**Finding a target formation energy among crystals that contain indium**

Using PBEsol in GPAW, I compute the formation energy of one candidate after another among 9 crystals that contain indium until one is at −0.32 eV/atom to within 0.07 eV/atom. The table below gives the mean atomic mass of each candidate, which I already had.

```
candidate       structure  mean atomic mass (u)
AlIn2Sb2P           I-4m2                 88.52
Li2InRh             F-43m                 57.90
In5Ag3Au2Sn2           Cm                127.42
ZnIn2S4             P-42m                 60.47
LaIn6              P4/nbm                118.26
Al2GaIn3Sb3As3       P31m                 88.18
ZrHfInTlO6             Cm                 68.49
In4SiPb               R3m                115.76
TaIn2SbO8              Cm                 55.03
```

Earlier results for crystals that contain indium show that those with a higher mean atomic mass mostly have a higher formation energy. I use this to choose the next candidate.

1. I started with In5Ag3Au2Sn2 and got −0.01 eV/atom.
2. To bring the value down I chose LaIn6, whose mean atomic mass of 118.26 u is lower. Its result is −0.28 eV/atom.

Good enough: this crystal meets the target, and it took two runs.